This search looks for the strain along [0001] under uniaxial stress that brings the volume per atom of Zn2Cd5HgSe8 (P3m1) to 27.266 Å³, with a tolerance of 0.020 Å³, using SevenNet-l3i5+D3(BJ) calculations run in SevenNet. Only the settings -2, -1, 0, +1 and +2 % were available for the runs.

At 0 %, the starting point, the result is 27.351 Å³.

With the value too high, the choice of the next setting follows from the fact that stretching a crystal usually gives it more volume. Accordingly, -1 % is tried next, and it yields 27.269 Å³. That meets the target: at -1 %, the value is 27.269 Å³.